### Search over pressure for a prescribed volume per atom of Mo3Ge (Pm-3n)

To identify the pressure giving a volume per atom of 14.47 Å³ (tolerance 0.02 Å³) for Mo3Ge (Pm-3n), we performed LDA calculations in VASP at several settings. Runs are available at 0, 1.5, 3, 4.5 and 6 GPa and at no other settings.

A calculation at 4.5 GPa gives a value of 14.35 Å³. The current value is too low. As pressure lowers the volume per atom, the appropriate next setting is 1.5 GPa, and this yields 14.50 Å³. The target therefore lies between the results at 1.5 GPa and 4.5 GPa, so 3 GPa, which lies between them, was tried next. It gives 14.42 Å³. Neither 1.5 GPa nor 3 GPa, which are neighbours among the available settings, gives a result within the tolerance, although the target of 14.47 Å³ lies between the two. The closer is 1.5 GPa, at 14.50 Å³. A straight-line estimate between the two results places the target at approximately 2.1 GPa.